To find a crystal with an elastic constant C12 of 27 GPa, within 1 GPa, candidates from a set of 12 crystals of space group P-3m1 that contain selenium are calculated one by one. The calculations use rVV10 in the unnamed plane-wave code.

Earlier calculations give the mean nearest-neighbour distance for every candidate, as shown in the following table.

| candidate | mean nearest-neighbour distance (Å) |
|---|---|
| Si2SeS3 | 2.3681 |
| TaWSe4 | 2.6032 |
| Ge2Sb2Se5 | 2.8542 |
| PtSn3Se8 | 2.7318 |
| ZrSn3Se8 | 2.7657 |
| PtTeSe | 2.6653 |
| Al2Cd2Se5 | 2.5351 |
| ReTeSe | 2.6216 |
| Sc2Ge2Se3S2 | 2.7151 |
| Zn2Al2Se5 | 2.4816 |
| ZrTeSe | 2.8116 |
| Zr2Te3Se | 2.8524 |

Among crystals of space group P-3m1 that contain selenium, earlier results suggest that the elastic constant C12 mostly falls as the mean nearest-neighbour distance rises. The search uses this to choose the next candidate.

The search begins with PtSn3Se8, which gives 36 GPa. The last result is too high, so a crystal with a larger mean nearest-neighbour distance is next: Ge2Sb2Se5, whose mean nearest-neighbour distance is 2.8542 Å. It gives 24 GPa. Drawing a straight line through the last two points gives a mean nearest-neighbour distance of roughly 2.8236 Å for the target, and the nearest remaining candidate, ZrTeSe (2.8116 Å), yields 20 GPa. Against the rule of thumb, the result moved away from the target with ZrTeSe. The mean nearest-neighbour distance does not account for everything, so the search goes on. To bring the result up, the search picks a crystal with a smaller mean nearest-neighbour distance: ZrSn3Se8 (2.7657 Å). It gives 27 GPa. This crystal fits the search, and no further candidates are needed.